Calculations with DD-r2SCANH in the unnamed plane-wave code determine the strain along [001] under uniaxial stress at which LuVO4 (I4_1/amd) has a band gap of 5.405 eV, to within 0.007 eV. All crystal structures come from a prior relaxation with r2SCAN. The available settings are limited to -1.2, 0, +1.2 and +2.4 %.

Run 1 at 0 % yields 5.455 eV. Too high. With one run the direction is unknown, so a second run is made at −1.2 %: 5.498 eV. A straight line through the last two runs reaches the target at about +1.4 %. The nearest available setting, +1.2 %, gives 5.404 eV. This is within tolerance. The search ends.